The pressure required for a chosen density in ZrHfCl8 (P2)

The problem is to find the pressure at which the density of ZrHfCl8 (P2) reaches 3.4 g/cm³, within 0.1 g/cm³. Calculations with PBE+D3(BJ) in GPAW are used to answer it. The admissible settings for a run are 0, 2, 4 and 8 GPa. No other values can be treated.

The first run, at 8 GPa, gives 4.3 g/cm³. As the value found so far is too high and pressure raises the density, the search continues with 4 GPa. The result at this setting is 4.0 g/cm³.

Since the last step moved toward the target without reaching it, we continue to 0 GPa, where the result is 3.4 g/cm³. The target of 3.4 g/cm³ is reached at 0 GPa, where the value is 3.4 g/cm³. The search took three runs in total.